Crystals of space group C2/m that contain fluorine: search for a given formation energy

We searched 14 crystals of space group C2/m that contain fluorine for one with a formation energy of −2.872 eV/atom (within 0.060 eV/atom). Candidates were calculated one after another with PBE in Quantum ESPRESSO.

For each candidate, the mean atomic mass was known beforehand:

```json
[
  {"candidate": "Cs2PdI2F4", "mean atomic mass (u)": 78.00},
  {"candidate": "K4LiAlF8", "mean atomic mass (u)": 24.45},
  {"candidate": "K4LiInF8", "mean atomic mass (u)": 30.72},
  {"candidate": "Na2MnFeF6", "mean atomic mass (u)": 27.08},
  {"candidate": "Li2Au3F6", "mean atomic mass (u)": 65.34},
  {"candidate": "K4LiGaF8", "mean atomic mass (u)": 27.50},
  {"candidate": "Li2Cu3F6", "mean atomic mass (u)": 28.96},
  {"candidate": "Na2VF6", "mean atomic mass (u)": 23.43},
  {"candidate": "Na2CrFeF6", "mean atomic mass (u)": 26.78},
  {"candidate": "Li2AgF3", "mean atomic mass (u)": 29.79},
  {"candidate": "Na5LiF6", "mean atomic mass (u)": 19.66},
  {"candidate": "Na2FeCoF6", "mean atomic mass (u)": 27.47},
  {"candidate": "Sb2AsPF", "mean atomic mass (u)": 73.68},
  {"candidate": "Cs4RbF5", "mean atomic mass (u)": 71.21}
]
```

The choice followed earlier results for crystals of space group C2/m that contain fluorine, in which a higher mean atomic mass was mostly accompanied by a higher formation energy. For Li2Au3F6, the first candidate, the result was −1.304 eV/atom. Since the result was too high, we chose Na2VF6, with a lower mean atomic mass (23.43 u). Its result was −2.889 eV/atom. This was the crystal we were looking for, so the search ended after two runs.